The question is at what pressure the minimum direct gap of KLaHfTiO6 (F-43m) equals 2.912 eV, give or take 0.005 eV. Each run is an r2SCAN calculation in VASP 6.6.1. Keep in mind that runs are restricted to 0, 2, 4, 6 and 8 GPa.

We start at 2 GPa and get 2.888 eV. That is too low. One run alone does not tell which way to go, so the next is at 0 GPa. It gives 2.859 eV.

Drawing a straight line through the last two results gives roughly 3.7 GPa. The nearest setting we can use is 4 GPa, and it gives 2.915 eV. That matches 2.912 eV within the tolerance, so no more runs are needed.